Calculations with UPET at the PET-MAD-S 1.6 level are applied to 10 crystals that contain hafnium, one at a time, to find a crystal whose maximum zone-centre phonon frequency without LO shift is 1378.6 cm⁻¹ within 10.0 cm⁻¹.

The table below lists the mean nearest-neighbour distance of each candidate, taken from earlier calculations.

```
candidate          structure  mean nearest-neighbour distance (Å)
Hf3CN2                  Immm                                 2.27
ZrHf3N4                 R-3m                                 2.26
ZrHfB2                P4/mmm                                 2.43
Hf2SnC              P6_3/mmc                                 2.47
HfMo3N4                P-6m2                                 2.17
HfPbO3      cubic perovskite                                 2.24
Zr3Hf4C3N4              I4mm                                 2.28
HfTeH2O6                 R-3                                 1.56
Hf3P2S3                P-62m                                 2.56
HfTi7Si8                Pmmm                                 2.62
```

Among crystals that contain hafnium, earlier results indicate that a larger mean nearest-neighbour distance mostly goes together with a lower maximum zone-centre phonon frequency without LO shift, which served as a guide in selecting the next candidate.

Calculated first, HfPbO3 has a maximum zone-centre phonon frequency without LO shift of 573.2 cm⁻¹. Too low a result leads next to HfTeH2O6, whose mean nearest-neighbour distance of 1.56 Å is smaller, and the calculation gives 1378.0 cm⁻¹. This crystal is therefore the one that was sought, and the search ended there.